Shortest interatomic distance of Cu3N (Pm-3m) as a function of pressure

For Cu3N (Pm-3m), the pressure is varied until the shortest interatomic distance is within 0.001 Å of 1.919 Å. All runs use PBE in the unnamed plane-wave code. Calculations are available only at -2, -1, 0, 0.7 and 3 GPa.

A first calculation at 0 GPa gives 1.913 Å. Value so far: too low. Physically, pressure usually brings the atoms closer together. The search therefore moves to -1 GPa, with the result 1.919 Å. This value meets the target within the tolerance, and the search is finished after two runs.